Which of the 10 crystals of four elements has a band gap of 4.23 eV, to within 0.20 eV? Calculations with mBJ in VASP 6.6.1 answer this, taking one candidate at a time. Before the calculations reported here, each structure was relaxed using r2SCAN. The following table gives the known mean atomic mass of all candidates.

| candidate | structure | mean atomic mass (u) |
|---|---|---|
| ScZn4InO7 | P6_3/mmc | 41.0 |
| Lu2Y2S3O3 | C2 | 67.2 |
| Hf2SiSnO8 | Immm | 52.6 |
| AlIn2BAs4 | Cm | 70.9 |
| KLaZr2O6 | Pmm2 | 45.6 |
| SrGeH2O4 | I-42d | 28.3 |
| Al2TeSeS | Cc | 58.5 |
| Lu2YSc3O9 | P3m1 | 47.8 |
| GaBiTeS2 | Imm2 | 94.1 |
| Cd2HgTe2Se | P3m1 | 126.6 |

Earlier results for crystals of four elements show that those with a higher mean atomic mass mostly have a smaller band gap. This guides the choice of the next candidate. Calculation begins with GaBiTeS2, which gives 1.55 eV. Too low. Next: Hf2SiSnO8, with a lower mean atomic mass (52.6 u). Result: 4.42 eV. This is the crystal sought. The search is complete after two runs.